We search 8 crystals of three elements for a band gap of 1.745 eV, within 0.100 eV. One candidate is calculated at a time, with LDA in GPAW 26.7.0. Structure relaxation was done with PBEsol prior to the calculations listed here. The mean atomic mass is already known for each candidate:

| candidate | mean atomic mass (u) |
|---|---|
| Ga3InN4 (P-43m) | 48 |
| Zr3HfO8 (Pmm2) | 48 |
| Na3NbO8 (I-42m) | 24 |
| CuAuSn2 (P-31m) | 124 |
| Mn6AlGa (P4/mmm) | 53 |
| Ta5WC6 (C2/m) | 97 |
| AlTlO2 (Fd-3m) | 66 |
| Ta5MoC6 (C2/m) | 89 |

Earlier results for crystals of three elements show that those with a higher mean atomic mass mostly have a smaller band gap. This guides the choice.

The first candidate is Zr3HfO8. Its band gap comes out as 4.046 eV. The result is above the target. Next is Ta5WC6, whose mean atomic mass is higher, at 97 u. It gives 0.000 eV. A straight line through the last two results points to a mean atomic mass of about 76 u. So AlTlO2, with 66 u, is next. This gives 2.110 eV. Above the target, so we move to a higher mean atomic mass. Ta5MoC6 has 89 u and gives 0.000 eV. No crystal was found. The mean atomic mass of the wanted crystal is expected to lie between 66 u and 89 u, given the results and the rule that guided the search. None of the remaining candidates falls there. The nearest value came from AlTlO2: 2.110 eV. The search used four runs in total.